The task is to find the biaxial strain in the (100) plane giving ZrTiW2Si4 (Pmm2) a volume per atom of 15.17 Å³, to within 0.01 Å³. Runs are done with LDA in VASP. Runs are possible only at -0.5, 0, +0.5 and +1 %.

Starting at −0.5 % gives 15.09 Å³. The value so far is too low. Since stretching a crystal usually gives it more volume, the next run used +0.5 %, which gave 15.25 Å³. The last two runs, joined by a straight line, point to about 0.00 %. The nearest setting available is 0 %, which gives 15.17 Å³. The result meets the target of 15.17 Å³ within tolerance, and the search is complete.